# The strain along [110] under uniaxial stress needed for a chosen minimum direct gap in WO3 (ReO3 type)

For WO3 (ReO3 type), which strain along [110] under uniaxial stress brings the minimum direct gap to 1.53 eV, within 0.01 eV? We calculate it with PBE, using GPAW 26.7.0. The available runs are at -3, -2, -1 and 0 % only.

The first calculation is at 0 %, and it gives 1.62 eV. The first run used an end of the available range and gave a value above the target. Only settings on one side remain, so −1 % is run next. It gives 1.58 eV. From the last two runs, a straight line gives about −2.2 %. Closest available is −2 %, which gives 1.53 eV. That is within the tolerance, so the search stops here.